### Co5Ir5Ru2 (P3m1): adjusting the biaxial strain in the (0001) plane to set the volume per atom

Runs with PBEsol in the unnamed plane-wave code were used to locate the biaxial strain in the (0001) plane at which the volume per atom of Co5Ir5Ru2 (P3m1) equals 12.46 Å³ to within 0.02 Å³. Calculations can only be done at -2.25, -1.5, -0.75 and 0 %.

A first calculation at 0 % returns 12.59 Å³. So far the value is too high. The next setting follows from the fact that stretching a crystal usually gives it more volume, which points to -1.5 %. Its result is 12.35 Å³. A straight line through the last two runs reaches the target at about -0.81 %. The nearest available setting is -0.75 %, which gives 12.47 Å³. That result is within the tolerance of the target, which ends the search.